**Search over pressure for the target volume per atom of ScInO3 (C2/m)**

For ScInO3 (C2/m), we vary the pressure and calculate the volume per atom with PBEsol in VASP 6.6.1 until it meets 11.850 Å³, within 0.040 Å³. Only the settings 0, 2.5, 5 and 10 GPa are available for runs.

The first run, at 0 GPa, gives 12.599 Å³. Because pressure lowers the volume per atom, a result that is too high points to 5 GPa as the next setting. That run gives 12.217 Å³. A straight line through the last two runs reaches the target at about 9.8 GPa. The nearest available setting is 10 GPa, which gives 11.865 Å³. This value falls within the tolerance, and the search concludes.